My question here is which of 8 crystals of space group R-3m that contain carbon reaches a volume per atom of 10.87 Å³, with a tolerance of 0.20 Å³. I answered it by calculating candidates one after another with r2SCAN in the unnamed code.

The following table shows the mean atomic mass for each candidate, known in advance.

| candidate | mean atomic mass (u) |
|---|---|
| Ta2C | 125 |
| Ti8C5 | 34 |
| SiC | 20 |
| Be3C2 | 10 |
| K2CaC2O6 | 22 |
| Sc2C | 34 |
| C | 12 |
| Ti3C2 | 34 |

Earlier results for crystals of space group R-3m that contain carbon show that those with a higher mean atomic mass mostly have a larger volume per atom. I use this to guide the choice of the next candidate. A first calculation, for K2CaC2O6, gives 13.68 Å³. As the value is too high, I went on to Be3C2, whose mean atomic mass of 10 u is lower. The calculation gives 6.91 Å³. A straight line through the last two results puts the target at a mean atomic mass of about 17 u. Of the remaining candidates, SiC comes nearest, at 20 u, and it gives 10.95 Å³. I stop here, since this crystal meets the target of 10.87 Å³.